We set out to find which of 8 elemental crystals has a minimum direct gap of 5.773 eV, within 0.200 eV, calculating the minimum direct gap with rSCAN in GPAW for one candidate at a time.

Previous calculations provide the volume per atom for all candidates, which are summarised in the table that follows.

```
candidate      volume per atom (Å³)
Ge (P6_3/mmc)                22.841
Si (P6_3/mmc)                20.129
C (Ia-3)                      5.539
C (P6_3/mmc)                  5.614
Si (diamond)                 20.134
Te (P3_121)                  36.059
Ge (diamond)                 22.895
C (diamond)                   5.599
```

For elemental crystals, previous results indicate that the minimum direct gap tends to be smaller where the volume per atom is larger, and the choice of the next candidate followed this trend.

The first candidate was Te, whose minimum direct gap came out as 0.534 eV. Since the value lay below the target, the next candidate was C (diamond), which has a smaller volume per atom of 5.599 Å³, and its calculation returned 5.875 eV. With this result the sought crystal had been found, and no further candidates were examined.